This section determines the pressure at which the minimum optical phonon frequency of Si (P6_3/mmc) reaches 68.1 cm⁻¹, within 1.0 cm⁻¹. The question is answered by calculations with PBEsol in VASP. Results can be obtained at 0, 2, 4 and 8 GPa, and at no other settings.

At 0 GPa, the first run produces a value of 93.4 cm⁻¹. The search began at the edge of the range of settings, where the computed value proved too high. All remaining candidates lie on a single side, and among them 4 GPa is examined next, with a result of 81.9 cm⁻¹. A linear estimate based on the last two results places the target near 8.8 GPa. The run is therefore made at 8 GPa, the closest available setting, and yields 68.1 cm⁻¹. This agrees with the target within the tolerance, so no further calculation is required.

For reference, the runs are tabulated below in the order of their execution.

```
pressure (GPa),min. optical phonon at Γ (cm⁻¹)
0,93.4
4,81.9
8,68.1
```